## Selecting among crystals that contain molybdenum by band gap

The aim is to find which of 9 crystals that contain molybdenum has a band gap of 1.24 eV, to within 0.02 eV. The band gap is calculated with GLLB-SC in GPAW 26.7.0, one candidate at a time. The geometries were taken from an earlier relaxation with rev-vdW-DF2.

The search is guided by the mean atomic mass, known for all candidates and given below.

```
candidate,mean atomic mass (u)
MoTeSe (P6_3mc),100.84
Mo2SeS3 (P3m1),61.18
Mo4Te7Se (P3m1),113.00
Mo2Se3S (P3m1),76.81
Mo2Te3S (Cm),101.13
W3MoTe3Se5 (P3m1),118.76
WMo3Te8 (Pmm2),124.37
WMoSe2S2 (P3m1),83.64
WMoTeSe3 (P3m1),107.38
```

For crystals that contain molybdenum, previous results indicate that the mean atomic mass and the band gap tend to move in opposite directions, a higher mean atomic mass mostly accompanying a smaller band gap. The next candidate is chosen with this in mind. The first calculation, for Mo4Te7Se, yields 0.71 eV. This is too low, so the next candidate has a lower mean atomic mass: Mo2Se3S, with 76.81 u. It gives 1.24 eV. This crystal matches the target within the tolerance and is the one sought.